Finding a chosen substitution energy among point defects in crystals that contain silicon

Which of these 11 point defects in crystals that contain silicon has a substitution energy of 0.5 eV, within 0.1 eV? The substitution energy is calculated with PBEsol in Quantum ESPRESSO 7.5, one candidate at a time.

The table below lists the change in volume per atom of each candidate, taken from earlier calculations.

| candidate | crystal structure | defect | change in volume (%) |
|---|---|---|---|
| SiC | wurtzite | Ga-doped, cell of 36 atoms | 1.06 |
| Zr2HfSiO8 | I-4 | Ga-doped, cell of 48 atoms | 0.87 |
| TaNbSi2C4 | P3m1 | In-doped, cell of 32 atoms | 2.67 |
| Si5GeN8 | Pm | Al-doped, cell of 28 atoms | 1.66 |
| SiSn3O8 | Cmmm | Cl-doped, cell of 24 atoms | 8.45 |
| Ti3IrSi4 | Pm | Zn-doped, cell of 32 atoms | 0.30 |
| SiGeSn2O8 | Cmmm | In-doped, cell of 48 atoms | 2.14 |
| Ta6SiGe | Pm-3 | In-doped, cell of 32 atoms | 1.60 |
| ZrHfSi2S2 | P4mm | Ti-doped, cell of 24 atoms | -1.44 |
| Co3IrSi4 | R3 | Pt-doped, cell of 32 atoms | 0.38 |
| Si2GeC | P-4m2 | B-doped, cell of 32 atoms | 0.98 |

For point defects in crystals that contain silicon, earlier results point to a simple pattern: the change in volume per atom and the substitution energy tend to rise together. A larger change in volume per atom mostly means a higher substitution energy, and the choice follows from that. The first candidate is In-doped TaNbSi2C4, and its substitution energy comes out as 1.9 eV. Since the result is above the target, a crystal with a smaller change in volume per atom comes next. Pt-doped Co3IrSi4, at 0.38 %, gives 0.5 eV. That is close enough to 0.5 eV, which makes this the crystal the search was after.